Using r2SCAN in the unnamed plane-wave code, runs at several settings of the strain along [001] under uniaxial stress are made until the mean nearest-neighbour distance of Li2O (antifluorite) lies within 0.0010 Å of 2.0070 Å. The available settings are limited to 0, +1.5, +3 and +4.5 %.

The search begins at +3 %, with a result of 1.9972 Å. So far the value is too low. The next setting, +4.5 %, is chosen on the side indicated by the fact that stretching a crystal usually moves its atoms apart, and it gives 2.0064 Å. This run is within the tolerance, and the search concludes after two runs.